This search addresses the strain along [0001] under uniaxial stress at which GaAlAs2 (R3m) attains a mean nearest-neighbour distance of 2.4855 Å (tolerance 0.0008 Å), using the chgnet package at the CHGNet 0.3.0 level. Runs could be performed at -3, -1.5, 0, +1.5 and +3 % only.

A value of 2.4901 Å results from the initial calculation at +3 %. Because stretching a crystal usually moves its atoms apart and the current value was too high, +1.5 % was chosen for the next run, giving 2.4859 Å. The target of 2.4855 Å is thus met within the tolerance, and no further runs were required.